# Solution: choosing the biaxial strain in the (0001) plane that gives GaInP2 (P3m1) its wanted minimum direct gap

Problem: at which biaxial strain in the (0001) plane does the minimum direct gap of GaInP2 (P3m1) reach 1.00 eV, within 0.01 eV? Calculations with GLLB-SC in GPAW answer this. The crystal structures were relaxed beforehand with another method, PBE. Only the following settings are available: -1.6, -0.8, 0, +0.8 and +1.6 %.

Starting at −1.6 %, the result is 1.29 eV. Result of the first run: too high, at an extreme setting. That leaves the settings on one side only. Next: 0 %, which gives 1.16 eV. Drawing a straight line through the last two results puts the target at about +1.97 %, so +1.6 % is run next and gives 1.00 eV. That result is close enough to the target of 1.00 eV, and the search stops after three runs.